Among 12 crystals of space group C2/c, one is sought whose density equals 3.517 g/cm³ within 0.200 g/cm³. The candidates are calculated one after the other with PBE in GPAW 26.7.0.

Already known for all candidates is the mean atomic mass, listed in the table below.

```
candidate,mean atomic mass (u)
ZrHf3O8,62.89
Nb2O5,37.97
Si2Ge,42.93
ZrMo2O8,37.37
CaMn2O4,30.56
TiTaNbN3,60.62
ZrTa2C3,81.53
GeO2,34.88
CoH2SeO5,24.44
Ta2O5,63.13
Zn2As3I,80.40
V2O5,25.98
```

The choice is guided by earlier results for crystals of space group C2/c: where the mean atomic mass is higher, the density is mostly higher as well.

Starting with ZrMo2O8, the calculated density is 4.625 g/cm³.

To lower the result, the search moves to a lower mean atomic mass: V2O5, with 25.98 u, gives 4.041 g/cm³.

As the value exceeds the target, the next candidate should have a lower mean atomic mass. This is CoH2SeO5, at 24.44 u, which gives 3.638 g/cm³.

This crystal is therefore the one sought, and the search ends.